This search targets an in-plane stress of −3.2 GPa (within 0.7 GPa) for Zr2CN (R-3m) by varying the biaxial strain in the (0001) plane. All runs use PET-OMAD-S in UPET 0.3.1. Calculations were feasible at -1.5, -0.75, +0.75 and +1.5 % and at no other setting.

At +1.5 %, the first calculation yields 6.4 GPa. At this point my result was too high. It is known that more stretching needs more tensile stress, so the next setting I chose was −0.75 %, and it yielded −3.3 GPa. The result agrees with −3.2 GPa within the tolerance, which concluded the search. In total I made two runs.